At which biaxial strain in the (110) plane does the in-plane stress of TiAl8NiCu2 (P422) reach -1.5 GPa, within 0.4 GPa? This is determined here through PBEsol calculations in VASP. Calculations are available only at the following settings: -2.4, -1.2, +1.2 and +2.4 %.

Starting at +2.4 %, the value obtained is 3.1 GPa. At this stage the result is too high. It is known that more stretching needs more tensile stress. The search therefore moves to +1.2 %, where the value is 1.5 GPa. On a linear estimate from the last two runs, about -1.0 % is required. The run at -1.2 %, closest to this, gives -1.7 GPa. With this result inside the tolerance, the search stops.